Finding the strain along [1-100] under uniaxial stress that gives SiGe3 (P-6m2) its target mean nearest-neighbour distance

Task for SiGe3 (P-6m2): tune the strain along [1-100] under uniaxial stress until the mean nearest-neighbour distance hits 2.4123 Å, within 0.0007 Å. All runs use Tersoff in LAMMPS. We can run the calculations only at -1, 0, +1 and +2 %.

First run at 0 %: 2.4089 Å. The current value is too low. Because stretching a crystal usually moves its atoms apart, the search continues with +2 % and gets 2.4150 Å. We fit a straight line to the last two runs, which hits the target near +1.1 %. The run at +1 %, closest to that, gives 2.4119 Å. The value is close enough to 2.4123 Å, so the search closes after three runs.